This entry searches 8 crystals of space group Fm-3m that contain oxygen for a lattice parameter a of 7.91 Å, within 0.01 Å. Each candidate is calculated in turn with SevenNet-l3i5 in SevenNet.

The mean atomic mass of each candidate is already known and listed below.

```
candidate,mean atomic mass (u)
LaAl2BiO6,50
Ba2TiRuO6,52
K2TaNbO6,45
SrCaTi2O6,32
Sr2TaAlO6,48
TaTlPb2O6,90
PbAsO3,66
KLiTa2O6,50
```

The choice is guided by earlier results for crystals of space group Fm-3m that contain oxygen. In these, a higher mean atomic mass mostly comes with a larger lattice parameter a.

Starting with Ba2TiRuO6 gives 8.09 Å. Too high. K2TaNbO6 is chosen next for its lower mean atomic mass of 45 u. The result is 8.09 Å. The result is above the target. The next candidate should have a lower mean atomic mass. SrCaTi2O6, at 32 u, gives 7.83 Å. This search ends with no crystal found. It used three runs. The wanted mean atomic mass is expected between 32 u and 45 u, based on the results and the search rule. The candidates not yet computed all fall outside that range. The best result is 7.83 Å, obtained for SrCaTi2O6.